### Screening crystals that contain silicon by elastic constant C33

To find an elastic constant C33 of 442 GPa, within 10 GPa, among 10 crystals that contain silicon, we evaluate the candidates one at a time with PBEsol in the unnamed code.

Earlier calculations supply the volume per atom for all candidates, and the table below lists them.

| candidate | structure | volume per atom (Å³) |
|---|---|---|
| HfMo2SiC4 | P3m1 | 12.72 |
| Mg3CdSiSnO8 | R3m | 11.08 |
| BaAlSi | P-6m2 | 26.85 |
| Si4GeC5 | I-4 | 10.63 |
| ZrCo2Si2 | I4/mmm | 13.14 |
| TaNbSi4 | P4/mmm | 14.44 |
| Si13Sn | R3 | 20.86 |
| RuSiGe | P4/nmm | 15.00 |
| Si3N4 | P31c | 10.52 |
| Si3Ge | P3m1 | 20.61 |

For crystals that contain silicon, earlier results link a larger volume per atom to a lower elastic constant C33 in most cases, and the search relies on this link.

First in line is Si13Sn, with a calculated elastic constant C33 of 181 GPa. The value lies below the target, and Si4GeC5, with a smaller volume per atom of 10.63 Å³, comes next. The calculation yields 378 GPa. Since the value is too low, the search moves to Si3N4, whose volume per atom is smaller at 10.52 Å³. Its result is 441 GPa. This matches the target of 442 GPa, and the search stops after three runs.